**Finding the strain along [100] under uniaxial stress that sets the band gap of Ge2SeS (P2_1/m)**

The aim is to find the strain along [100] under uniaxial stress at which Ge2SeS (P2_1/m) has a band gap of 0.854 eV within 0.010 eV, using rev-vdW-DF2 calculations in VASP. Runs are available only at -2.4, -1.6, -0.8 and 0 %.

A first calculation at -2.4 % yields 0.770 eV. The starting run, at the edge of the range, returned a value below the target. This leaves settings on a single side. The run with -1.6 % follows and yields 0.821 eV. The last two results, joined by a straight line, point to about -1.08 %. We run the nearest available setting, -0.8 %, and obtain 0.874 eV. Neither -1.6 % nor -0.8 % gives a result within the tolerance, although the target of 0.854 eV falls between them. These are neighbouring settings, so no other choice remains. The closest result is 0.874 eV, for -0.8 %, and a straight line between the two points reaches the target at about -1.10 %.